**Selecting from crystals that contain oxygen by volume per atom**

Which of 10 crystals that contain oxygen has a volume per atom of 9.645 Å³, within 0.200 Å³? We calculate the volume per atom candidate by candidate with AM05+U in VASP.

The mean atomic mass is already known for every candidate. The table lists it:

```
candidate,mean atomic mass (u)
Ti4Pb2ClO9F (Cm),47
SiO2 (P4_2/mnm),20
GeO2 (P4_2/mnm),35
Ba2TiSnO6 (P4/mmm),54
Ca2TiSnO6 (P4/mmm),34
SnO2 (P4_2/mnm),50
BaSrHfTiO6 (Pmmm),55
WMoO6 (P4/mmm),47
Sr2TiSnO6 (Fm-3m),44
Mg2ZnO3 (P-3m1),27
```

Among crystals that contain oxygen, a higher mean atomic mass mostly goes with a larger volume per atom, according to earlier results. We use this to pick the next candidate.

For Mg2ZnO3, the first candidate, we obtain a volume per atom of 9.291 Å³.

Since the result is too low, we go to a higher mean atomic mass: GeO2, at 35 u, gives 9.619 Å³.

This crystal matches the target of 9.645 Å³, and the search stops after two runs.